To establish the biaxial strain in the (10-10) plane that gives BaGe3SnO9 (P-6c2) a density of 4.371 g/cm³ (tolerance 0.010 g/cm³), a series of rigid-ion Morse calculations was performed with LAMMPS 22 Jul 2025. Runs are available at 0, +1.2, +2.4 and +3.6 % and at no other settings.

The first calculation, at 0 %, gave 4.567 g/cm³. The current result was too high, and given that stretching a crystal usually lowers its density, the appropriate next setting was +1.2 %. This run returned 4.503 g/cm³.

From a linear estimate through the last two runs, the target should be reached at roughly +3.7 %. At +3.6 %, the closest accessible setting, the value was 4.372 g/cm³. With this value inside the tolerance, the search was concluded.